This section determines which biaxial strain in the (001) plane brings the density of Fe2NiPtB4 (Pm) to 10.181 g/cm³ within 0.006 g/cm³, using PBEsol in VASP 6.6.1. Calculations are available only at -3, -2, -1 and 0 %.

Beginning at -1 %, the calculation returns 10.135 g/cm³. So far the value is too low. It is known that stretching a crystal usually lowers its density. The next run accordingly used -2 % and obtained 10.180 g/cm³. The value falls within the tolerance, which ends the search after two runs.